The aim is an in-plane stress of -1.7 GPa for AlGaWO6 (P-42_1m), within 0.3 GPa, and the setting to vary is the biaxial strain in the (001) plane. Each run is a SevenNet-0+D3(BJ) calculation in SevenNet. Runs are possible at -1, -0.5, +0.5 and +1 %, and at no other settings.

At +1 % I obtain 3.2 GPa.
So far the result is too high, and I know that more stretching needs more tensile stress. That points me to +0.5 %. It gives 1.6 GPa.
From a straight line through the two latest points I estimate about -0.53 %. So I run at -0.5 %, the nearest setting available, and find -1.7 GPa.
This is close enough to the target of -1.7 GPa, and the search ends after three runs.